For Ba2ZrTiO6 (Fm-3m), the question is which biaxial strain in the (001) plane brings the birefringence to 0.005, within 0.001. This is answered by calculations with PBEsol in VASP. Runs are limited to 0, +0.5, +1 and +1.5 %, and no intermediate settings are available.

A first calculation is made at 0 % and gives 0.000.

At the extreme setting used first, the value was too low. Settings on one side are therefore the only ones left, and +1 % was tried next. It gave 0.010.

Drawing a straight line through the two most recent points gives about +0.50 % for the target. The closest setting we can use is +0.5 %, and it yields 0.005.

The result is within the tolerance of the target value, so no further runs are needed.

The table below gives the complete set of runs described here, in chronological order.

| strain (%) | birefringence, extraordinary less ordinary index |
|---|---|
| 0 | 0.000 |
| 1 | 0.010 |
| 0.5 | 0.005 |